At which biaxial strain in the (0001) plane does the mean nearest-neighbour distance of GaIn3Sb4 (P3m1) come to 2.777 Å, within 0.002 Å? Calculations with PBEsol in VASP 6.6.1 answer this. The data set covers 0, +1.5, +3 and +4.5 % and no intermediate settings.

Starting at 0 % gives a value of 2.757 Å. The value so far is too low. Since stretching a crystal usually moves its atoms apart, the next run uses +1.5 %, which gives 2.777 Å. That result is close enough to 2.777 Å, and the search stops after two runs.